Calculations with r2SCAN in the unnamed plane-wave code were used to determine the strain along [11-20] under uniaxial stress at which CrTe (NiAs type) attains a volume per atom of 23.859 Å³, within 0.008 Å³. Only the settings -1, 0, +1 and +2 % are accessible in the present set of runs.

The first run, at 0 %, gives 23.741 Å³.

At this stage the result was too low. It is known that stretching a crystal usually gives it more volume, so +2 % was chosen next, giving 23.863 Å³.

Since this result is within the tolerance, no further runs were needed. In total, the search took two runs.